Out of 13 films with (010) faces, the aim was to find one with an ionisation energy of 4.951 eV, allowing 0.070 eV. Candidates were calculated one after another with WC in SIESTA. We took the crystal structures as previously relaxed with r2SCAN.

From earlier calculations, the band gap was available for all candidates, as shown here.

| candidate | crystal structure | film | band gap (eV) |
|---|---|---|---|
| Li2TiO3(010) | C2/c | 8.6 Å | 2.2 |
| CuPbAsO4(010) | P-1 | 11.4 Å | 2.1 |
| ZnSnAsP(010) | Cc | 8.1 Å | 0.6 |
| MgZnO2(010) | Pmc2_1 | 11.2 Å | 1.9 |
| Sc2Ge2Te4Se(010) | Cm | 5.8 Å | 1.3 |
| Ge2Sb2Te5(010) | Cm | 12.0 Å | 0.5 |
| Na5LiC6(010) | Imm2 | 12.1 Å | 3.5 |
| ScTaO4(010) | P2/c | 11.3 Å | 3.9 |
| Sn2Te5(010) | C2/m | 4.3 Å | 1.1 |
| Ge2TeSe(010) | Cm | 6.1 Å | 0.9 |
| AlGaInAs3(010) | Imm2 | 10.3 Å | 0.8 |
| Al3GaIn2As3P3(010) | Cm | 18.2 Å | 1.1 |
| In3SbAsP(010) | Cm | 6.6 Å | 0.5 |

The choice was guided by earlier results for films with (010) faces: among them, a larger band gap mostly came with a higher ionisation energy.

We began with ScTaO4(010) and obtained 6.756 eV. Being too high, the result led to the choice of Ge2TeSe(010), a crystal with a smaller band gap of 0.9 eV, which yielded 5.098 eV. According to a straight line through the two latest points, the target corresponded to a band gap near 0.6 eV. We chose ZnSnAsP(010), whose band gap of 0.6 eV came closest, and obtained 4.994 eV. With the value inside the tolerance around the target of 4.951 eV, this crystal was the answer, found after three runs.